At which biaxial strain in its plane does the mean nearest-neighbour distance of MgCdCl4 (single layer) reach 2.5743 Å, within 0.0010 Å? PBE calculations in Quantum ESPRESSO answer this. Runs can be done only at 0, +0.8, +1.6 and +3.2 %.

A first calculation at 0 % yields 2.5633 Å. So far the result is too low, and stretching a crystal usually moves its atoms apart. The search therefore moves to +1.6 % and obtains 2.5775 Å.

The target lies between the results at 0 % and +1.6 %, so the next run is at +0.8 %: 2.5702 Å. The search ends without a match. +0.8 % and +1.6 % are adjacent settings whose results bracket 2.5743 Å, but neither is within the tolerance. Closest: +1.6 %, giving 2.5775 Å. A straight line between the two reaches the target near +1.25 %.